**Control of mean nearest-neighbour distance in BaCo2CN (Fmmm) by biaxial strain in the (001) plane**

We seek the biaxial strain in the (001) plane for which the calculated mean nearest-neighbour distance of BaCo2CN (Fmmm) equals 2.0059 Å within 0.0050 Å. All runs use PBEsol in VASP. The setting can take only the values -3, -1.5, 0, +1.5 and +3 %, and each run uses one of these.

A first calculation at −1.5 % gives 2.0191 Å.

The current value is too high, and stretching a crystal usually moves its atoms apart. Accordingly, −3 % is chosen next. It gives 1.9937 Å.

The target of 2.0059 Å falls between the results of two adjacent settings, −3 % and −1.5 %. Both miss the tolerance. The nearer result belongs to −3 % and is 1.9937 Å. On a straight line between the two results, the target is reached at about −2.3 %.